Goal: find the strain along [001] under uniaxial stress at which the volume per atom of RuSi (CsCl type) is 12.17 Å³, give or take 0.01 Å³. The calculations are done with PET-MAD-S 1.6 in UPET. Runs can only be done at the following settings: -4.5, -3, -1.5 and 0 %.

Starting at 0 %, we get 12.37 Å³. The value so far is too high. Since stretching a crystal usually gives it more volume, the next setting to try is −3 %, and it gives 12.17 Å³. This is close enough to the target of 12.17 Å³, which ends the search after two runs.